For LuBO3 (R-3c), we seek the biaxial strain in the (0001) plane giving a density of 6.94 g/cm³, with a tolerance of 0.01 g/cm³, from CHGNet 0.3.0 calculations carried out in the chgnet package. Calculations are available only at -2, -1, 0, +1 and +2 %.

The calculation at 0 %, the starting point, gives 6.85 g/cm³. The value so far is too low. Since stretching a crystal usually lowers its density, the next run used -2 %, which gave 6.95 g/cm³. The target of 6.94 g/cm³ is thus met within the tolerance, and the search stops here.